Calculations with PBEsol in VASP 6.6.1 are used to find the biaxial strain in the (001) plane at which the volume per atom of Ru3WO8 (Pmmm) comes to 10.50 Å³, within 0.01 Å³. The available runs cover -0.5, 0, +0.5 and +1 % and nothing in between.

Starting from 0 %, the calculation gives 10.58 Å³.

So far the result is too high, and stretching a crystal usually gives it more volume. That points the search toward -0.5 %, where the value becomes 10.50 Å³.

This result falls inside the tolerance, and the search stops here.